Finding the biaxial strain in the (001) plane that sets the band gap of GaBP2 (P-4m2)

For GaBP2 (P-4m2), we search for the biaxial strain in the (001) plane that gives a band gap of 1.36 eV within 0.02 eV. The runs use B3LYP in PySCF 2.15.1. The crystal structures were relaxed with PBEsol beforehand. Calculations are available only at -3, -2, -1 and 0 %.

A first run at 0 % yields 1.68 eV.

The search began at an end of the available settings. That result exceeds the target. The next candidate is -2 %, on the only side left. It yields 1.35 eV.

This is within the tolerance of the target, so the search stops.